## Matching a target mean nearest-neighbour distance within a set of crystals of space group I-4m2

To find a crystal with a mean nearest-neighbour distance of 2.708 Å (tolerance 0.030 Å) among 15 crystals of space group I-4m2, we calculated candidates individually with MACE-MPA-0+D3(BJ) in MACE 0.3.16.

Already known for all candidates, the mean atomic mass is shown below.

| candidate | mean atomic mass (u) |
|---|---|
| Al2In3As5 | 77 |
| In5Sb2As3 | 104 |
| Al2In3P5 | 55 |
| Al2In3N5 | 47 |
| CdHg4Se5 | 131 |
| Al2In3Sb5 | 101 |
| CdHg4Te5 | 155 |
| Sc3Ga5N8 | 37 |
| ZrHfO4 | 56 |
| RbInH4 | 34 |
| Be4CdSe5 | 54 |
| Sn2CO2 | 56 |
| Al3Sb2P | 59 |
| Hf2SiPbO8 | 60 |
| Zr2SiPbO8 | 45 |

Guided by earlier results for crystals of space group I-4m2, candidates were chosen on the basis that a higher mean atomic mass mostly goes with a larger mean nearest-neighbour distance among them. Starting with Al2In3P5, we obtain a mean nearest-neighbour distance of 2.465 Å. With the value below the target, we turned to Al2In3As5, whose mean atomic mass is higher at 77 u, giving 2.554 Å. From the last two results, a straight line meets the target at a mean atomic mass of roughly 115 u. Among those left, In5Sb2As3 is nearest with 104 u, and its result is 2.709 Å. Accordingly, this is the crystal being sought, found after three runs.